Which of 12 crystals of space group P3m1 had a minimum direct gap of 3.25 eV, within 0.10 eV? To find out, we calculated the minimum direct gap of one candidate at a time, using TPSS in VASP. As a first step, done beforehand, the crystal structures had been relaxed with r2SCAN. Before starting, we collected the known mean atomic mass of each candidate in a table.

```
candidate   mean atomic mass (u)
GeSn2Te2Se                 107.4
Cd2TeSe                    107.8
ZnCd5Se3S3                  80.0
ZrHfSnO6                    53.8
MgZnO2                      30.4
MgZn5Se3S3                  57.0
Zn4TeSeS2                   66.5
Mg4TiSiO8                   21.5
Mg4SiSnO8                   26.6
Si11Ge                      31.8
ZrSiC2                      35.8
Cd3Te2Se                   111.9
```

Our choice was guided by earlier results for crystals of space group P3m1. In those, a higher mean atomic mass had mostly come with a smaller minimum direct gap.

We began with MgZn5Se3S3 and obtained a minimum direct gap of 1.81 eV. Since the value was too low, the next candidate needed a lower mean atomic mass. We took Mg4TiSiO8 (21.5 u), which gave 4.76 eV. The last two results defined a straight line, which met the target at a mean atomic mass of about 39.7 u. We chose ZrSiC2 (35.8 u) as the closest match and obtained 0.36 eV. A straight line through the last two results gave about 26.4 u for the mean atomic mass we needed. The closest candidate still available was Mg4SiSnO8, at 26.6 u, and it gave 3.18 eV. That was close enough, and we had found the crystal we were after.